# Biaxial strain in the (001) plane needed for the target density of CoSi2 (fluorite)

At which biaxial strain in the (001) plane does the density of CoSi2 (fluorite) come to 4.948 g/cm³, within 0.008 g/cm³? We answer this with PW91 calculations in SIESTA 5.4.2. The available settings are limited to -2, -1, 0, +1 and +2 %.

The first result, at 0 %, is 4.913 g/cm³. It is known that stretching a crystal usually lowers its density. With the value too low, the next setting is -2 %, and it gives 4.983 g/cm³.

A straight line through the last two results meets the target at about -1.0 %, so we run at the nearest available setting, -1 %, and get 4.951 g/cm³. That lies within tolerance of the target of 4.948 g/cm³. The search ends after three runs.

Runs to date, in order of execution:

| strain (%) | density (g/cm³) |
|---|---|
| 0 | 4.913 |
| -2 | 4.983 |
| -1 | 4.951 |